Here the question is which crystal among 8 crystals of space group P2/m that contain mercury reaches a lattice parameter b of 3.071 Å, within 0.060 Å. We calculate the lattice parameter b candidate by candidate with MACE-MPA-0 in MACE.

Below you find the mean atomic mass of each candidate, taken as known before the search starts.

\begin{tabular}{lr}
\hline
candidate & mean atomic mass (u) \\
\hline
CoHgPt2O4 & 89.2 \\
GaHgS2Cl & 74.0 \\
Mg5HgO6 & 34.8 \\
Al5Hg & 55.9 \\
ZnGaHgSb2 & 115.8 \\
ZnHgPb6Se8 & 133.8 \\
HgSnPb2Te4 & 155.5 \\
Hg4Te2SeS & 146.1 \\
\hline
\end{tabular}

We can guide the search with a trend seen in earlier results for crystals of space group P2/m that contain mercury: where the mean atomic mass is higher, the lattice parameter b is mostly larger as well. The first candidate is GaHgS2Cl, and the calculation gives 3.503 Å. Because the value is above the target, we look for a lower mean atomic mass and take Al5Hg (55.9 u). Its result is 3.047 Å. That makes this crystal the one sought, and no further candidates need to be checked.